We look for the biaxial strain in the (001) plane at which Fe2PdIr (P4/mmm) has a density of 12.54 g/cm³. A result within 0.02 g/cm³ of this counts as a match. All runs use PET-OMat-S in UPET. We cannot choose any setting we like here. The only ones we can run are -1.6, -0.8, 0, +0.8 and +1.6 %.

The first run, at 0 %, gives 12.64 g/cm³.
At this point the result is too high. Here a basic fact helps us: stretching a crystal usually lowers its density. Following it, we choose +1.6 % for the next run and obtain 12.46 g/cm³.
If we draw a straight line through the last two results, it meets the target at roughly +0.89 %. We take the closest available setting, +0.8 %, and get 12.54 g/cm³.
We have reached 12.54 g/cm³ within the tolerance, and the search ends here.